The biaxial strain in the (0001) plane at which GeSnSeS3 (P3m1) reaches a chosen mean nearest-neighbour distance

The mean nearest-neighbour distance of GeSnSeS3 (P3m1) depends on the biaxial strain in the (0001) plane, and the task is to find the setting at which it equals 2.52 Å within 0.01 Å. All calculations use r2SCAN+D3(BJ) in GPAW. For this question, the available settings are -4.5, -3, -1.5 and 0 %. Runs at any setting in between cannot be made.

At −4.5 %, the first run gives a value of 2.47 Å. So far the value is too low. Since stretching a crystal usually moves its atoms apart, the next setting should lie on the side that corrects this, and −1.5 % was chosen. It gave 2.50 Å. The last two runs define a straight line that crosses the target at about +0.5 %. Of the available settings, 0 % is closest, and it yields 2.52 Å. The value now agrees with the target of 2.52 Å within the tolerance, and the search is complete after three runs.